For AlIn3Cu4O8 (P2/m), the pressure giving a band gap of 0.601 eV within 0.006 eV is searched for, using WC as implemented in SIESTA. The crystal structures had previously been relaxed with r2SCAN. The settings considered here are restricted to 0, 2, 4 and 6 GPa.

An initial run is made at 0 GPa and results in 0.525 eV. The first calculation used the setting at one end of the range and gave a value below the target. The search was accordingly restricted to the remaining side, where 2 GPa yielded 0.565 eV. From a straight line through the two most recent results, the target is expected at about 3.8 GPa. The run is made at 4 GPa, the nearest available setting, and gives 0.603 eV. The target is thus reached within the tolerance, and the search was completed after three runs.